Among 11 crystals of three elements, a crystal with an electronic permittivity of 5.55, to within 0.10, was sought. Candidates were calculated one after another with r2SCAN+D3(BJ)-ATM, using the unnamed plane-wave code.

Earlier calculations had already provided the band gap for each candidate, as shown below.

```
candidate,band gap (eV)
Sr2SnO4 (Cmce),3.738
VCu3S4 (P-43m),1.203
NbCu3S4 (P-43m),1.823
TaCu3S4 (P-43m),2.087
Au2BrCl (I4_1md),2.058
NaMgF3 (cubic perovskite),7.111
YAuO2 (R-3m),3.002
Al4Se3S (P3m1),1.545
CaTiO3 (P4mm),2.600
LuGaO3 (R-3c),4.713
ZrHfO4 (I-4m2),4.645
```

Among crystals of three elements, a larger band gap had been found mostly to go with a lower electronic permittivity in earlier results. The search made use of this trend.

1. NaMgF3 was calculated first, and its electronic permittivity was found to be 1.87.
2. The value lay below the target, so the search moved to a smaller band gap. For TaCu3S4, with 2.087 eV, the calculation gave 5.95.
3. A linear estimate based on the last two results gave a band gap of about 2.580 eV. The candidate CaTiO3, with 2.600 eV, was closest and resulted in 5.04.

After three runs, the search was closed without a result. The rule that guided it, applied to the values already obtained, called for a band gap between 2.087 eV and 2.600 eV. No candidate that remained untried fell within these bounds, and the nearest value found was 5.95, for TaCu3S4.